## Tuning the volume per atom of GeBi2Sb2Te7 (P-3m1) by biaxial strain in the (0001) plane

Using CP2K 2026.2 with LDA, we searched for the biaxial strain in the (0001) plane that brought the volume per atom of GeBi2Sb2Te7 (P-3m1) to 30.4 Å³, within a tolerance of 0.1 Å³. Only the settings -3.6, -2.4, -1.2 and 0 % were available for the calculations.

The first run, at −3.6 %, gave 30.0 Å³. The value obtained so far was too low. Since stretching a crystal usually gives it more volume, the search moved to −1.2 %, which gave 30.7 Å³. A linear estimate based on the last two runs gave about −2.2 %, and the next calculation was made at the nearest setting, −2.4 %. It gave 30.3 Å³. This value fell within the tolerance, so the search was concluded after three runs.